Which of 13 crystals that contain oxygen comes to a band gap of 1.835 eV, within 0.200 eV? Calculations with PBEsol in GPAW 26.7.0, made one candidate at a time, answer this. I list below the formation energy of the candidates, as known from earlier calculations.

| candidate | formation energy (eV/atom) |
|---|---|
| HfTi2Pb3O9 (P4mm) | -2.415 |
| Hf2SiPbO8 (I-4m2) | -2.549 |
| MgHg2O3 (Cmc2_1) | -1.051 |
| Sr4ZrHfTi2O12 (Pmm2) | -3.281 |
| MnCdO3 (I4/mcm) | -1.371 |
| InAgO3 (R3m) | -0.722 |
| SrZrRuPbO6 (I-4) | -2.214 |
| Ca4Ti2SiGeO12 (I4/mmm) | -2.885 |
| K2PNO6 (Pm) | -1.554 |
| Ba3TiO5 (I4/mcm) | -2.941 |
| ZrPbSeO2 (P4/mmm) | -1.875 |
| ZrO2 (I4_1/amd) | -3.504 |
| ZnH2SO5 (P-1) | -1.389 |

The choice was guided by earlier results for crystals that contain oxygen, in which a higher formation energy mostly came with a smaller band gap. I began with MgHg2O3, which gave 0.000 eV. As the result was below the target, the next candidate needed a lower formation energy. SrZrRuPbO6, with -2.214 eV/atom, gave 0.000 eV. To bring the value up, I chose Sr4ZrHfTi2O12, whose formation energy is lower at -3.281 eV/atom. Its result was 2.806 eV. From the last two results, a linear estimate pointed to a formation energy of about -2.912 eV/atom. Among the remaining candidates, Ca4Ti2SiGeO12 was closest, with -2.885 eV/atom, and its result was 1.864 eV. Its value matches the target of 1.835 eV within the tolerance, so this is the crystal I was looking for.